## Setting the biaxial strain in its plane for a given minimum direct gap of BiSbTe2S (single layer)

The minimum direct gap of BiSbTe2S (single layer) is to be brought to 1.08 eV, within 0.01 eV, by choice of the biaxial strain in its plane. Runs at several settings are calculated with revPBE in SIESTA. Runs can be performed at the following settings only: -1, -0.5, 0, +0.5 and +1 %.

A first run at −1 % gives 1.20 eV. Too high a value was returned by the first run, made at an extreme setting. This left settings on a single side, of which 0 % was taken next. It gave 1.12 eV. The last two runs are joined by a straight line, which meets the target at about +0.50 %. The nearest setting, +0.5 %, gives 1.08 eV. Since the tolerance is satisfied, the search stops at this point, after three runs.